Goal: a net spin moment per atom of 0.77 μB, to within 0.03 μB. The candidates are 11 films with (001) faces that contain boron. PBEsol calculations in Quantum ESPRESSO are run for one at a time.

Earlier calculations give the density of states near the Fermi level of each candidate. The table lists them.

```
candidate      crystal structure                     film  DOS within 0.2 eV of the Fermi level (states/eV per atom)
MnB(001)                    Pnma                    8.1 Å                                                       0.66
Al2Fe5B3(001)                  –   7 Å, Al at the surface                                                       0.66
Fe4B3(001)                  C2/c                   11.1 Å                                                       0.65
MnCoMoB4(001)                  –  12 Å, Mn at the surface                                                       0.43
FeB(001)                    Pnma                    7.9 Å                                                       0.66
Co3B(001)                   Pnma                    8.7 Å                                                       1.07
Mg2MnB6(001)                C2/m                   18.4 Å                                                       0.32
Fe5B3P2(001)                   –    7 Å, P at the surface                                                       0.63
Fe2MoB4(001)                Immm                   18.8 Å                                                       0.51
Ga2Fe5B3(001)                  –   7 Å, Ga at the surface                                                       0.71
FeCoMoB4(001)                  –  12 Å, Fe at the surface                                                       0.35
```

Among films with (001) faces that contain boron, a higher density of states near the Fermi level mostly goes with a larger net spin moment per atom. Earlier results show this. We use it to pick the next candidate.

The search begins with Mg2MnB6(001). It gives 0.27 μB.

This falls short. A higher density of states near the Fermi level should help, so MnB(001) is tried. Its density of states near the Fermi level is 0.66 states/eV per atom, its result 0.78 μB.

The result matches 0.77 μB within the tolerance. The search among the crystals stops here.